Target: an effective hole mass of 1.367 mₑ for GeSnO2 (Cmc2_1), within 0.009 mₑ. The setting to vary is the pressure. All runs use optB88-vdW in SIESTA. Settings are fixed in advance. They are 0, 1.5, 3 and 4.5 GPa, and runs are possible at these only.

A first calculation at 0 GPa gives 1.228 mₑ. Run one sat at the edge of the available settings. It came out too low. The remaining candidates all lie on one side. Next is 3 GPa. Its value is 1.349 mₑ. The change helped but was not enough. A run further on, at 4.5 GPa, gives 1.395 mₑ. Settings 3 GPa and 4.5 GPa are adjacent. One result lies above 1.367 mₑ and the other below. Neither falls within the tolerance. The search stops here. The nearest result is 1.349 mₑ, from 3 GPa. A straight-line estimate for the target is about 3.6 GPa.